The question here is at which share of N replaced by C the lattice parameter c of AlGa2In3N6 (Cm) reaches 8.096 Å, within 0.007 Å. Calculations with PBEsol in VASP 6.6.1 answer it. Since the calculations can only be done at 0, 5.56, 8.33 and 16.67 %, the question really comes down to which of these settings gets closest.

The first run, at 0 %, gives 7.966 Å. Starting at an extreme setting has a useful consequence here: the value was too low, so every remaining candidate lies on the same side. The next run used 5.56 % and returned 8.010 Å. A straight line through the last two runs reaches the target at about 16.4 %. The nearest setting available is 16.67 %, which gives 8.101 Å. This is close enough to the target of 8.096 Å, and the search ends after three runs.